Among 8 sheets that contain zirconium, we want one with a minimum direct gap of 2.163 eV, give or take 0.040 eV. The calculations use r2SCAN+rVV10 in VASP 6.6.1 and treat one candidate per run.

For each candidate, the mean nearest-neighbour distance is already available from earlier calculations. The values are as follows.

| candidate | form | mean nearest-neighbour distance (Å) |
|---|---|---|
| ZrSeS | turned 180°, S over S | 2.6083 |
| ZrHfSn2Se8 | single layer | 2.6684 |
| ZrHfSn2S8 | single layer | 2.5379 |
| ZrI2 | 2 layers | 2.9376 |
| Zr2HfSnSe8 | single layer | 2.6680 |
| ZrIN | 2 layers | 2.4563 |
| ZrS2 | 2 layers | 2.5663 |
| ZrNCl | single layer | 2.3383 |

Earlier results for sheets that contain zirconium show that those with a larger mean nearest-neighbour distance mostly have a smaller minimum direct gap. This guides which candidate to try next. The search begins with ZrHfSn2S8, whose minimum direct gap is 1.862 eV. Too low, so we choose a smaller mean nearest-neighbour distance. The next candidate is ZrIN (2.4563 Å), which gives 2.160 eV. That settles it after two runs: this crystal is the one we were looking for.